## Which strain along [110] under uniaxial stress gives YN (rock salt) the wanted mean nearest-neighbour distance

Question: which strain along [110] under uniaxial stress brings the mean nearest-neighbour distance of YN (rock salt) to 2.3689 Å, within 0.0020 Å? Method: LDA in CP2K 2026.2. The choice of setting is limited to -4.5, -3, -1.5 and 0 %.

First run: 2.4083 Å at 0 %. So far the result is too high. Since stretching a crystal usually moves its atoms apart, the search moves to −3 %. The value there is 2.3815 Å. The next setting comes from a straight line through the last two runs, which gives about −4.4 %. The nearest available choice is −4.5 %. The run there gives 2.3691 Å. This lies close enough to the target of 2.3689 Å. The search stops after three runs.